Task: find which of 14 crystals that contain copper has a bulk modulus of 134.1 GPa within 3.0 GPa, calculating the bulk modulus with EAM in LAMMPS 22 Jul 2025 for one candidate at a time.

Mean nearest-neighbour distance for each candidate, from earlier calculations:

\begin{tabular}{lr}
\hline
candidate & mean nearest-neighbour distance (Å) \\
\hline
Cu2AgAu (P4/mmm) & 2.6997 \\
CoCuAg2 (P-6m2) & 2.7190 \\
Al4Cu (R-3m) & 2.7503 \\
TiCu (CsCl type) & 2.6723 \\
Co3NiCu (R3m) & 2.4980 \\
FeCo2Ni4Cu (Pmm2) & 2.4985 \\
AlCu5 (C2/m) & 2.5445 \\
Co2NiCuPt2 (Pmm2) & 2.5360 \\
Fe2NiCu (P4/mmm) & 2.5201 \\
AlNiCu2 (P3m1) & 2.5462 \\
NiCu6Pt (P-6m2) & 2.5175 \\
AlCu8 (I4/mmm) & 2.5508 \\
Fe2Co3Cu3 (P4mm) & 2.5148 \\
CuAg (Pmmn) & 2.7000 \\
\hline
\end{tabular}

In earlier results for crystals that contain copper, mean nearest-neighbour distances and bulk moduli mostly move in opposite directions, a larger mean nearest-neighbour distance going with a lower bulk modulus. This guides the choice. Start with FeCo2Ni4Cu: 163.8 GPa. Too high, hence AlNiCu2, with mean nearest-neighbour distance 2.5462 Å, which is larger. It gives 72.8 GPa. Linear estimate from the last two results: mean nearest-neighbour distance about 2.5141 Å. Closest remaining: Fe2Co3Cu3 at 2.5148 Å, result 135.9 GPa. So this crystal is the one sought.